The aim is to establish the biaxial strain in the (0001) plane for which the density of LiYPCl (R3m) lies within 0.005 g/cm³ of 3.138 g/cm³. To this end, runs at several settings were made with PBE+D3(BJ) in VASP. The available settings are restricted to 0, +0.75, +1.5 and +2.25 %, and no intermediate values can be computed.

The first run, at 0 %, gives 3.172 g/cm³.

At this stage the result is too high. It is known that stretching a crystal usually lowers its density, and the search therefore moves to +0.75 %, where the value is 3.140 g/cm³.

This result agrees with the target of 3.138 g/cm³ within the tolerance, and the search ends after two runs.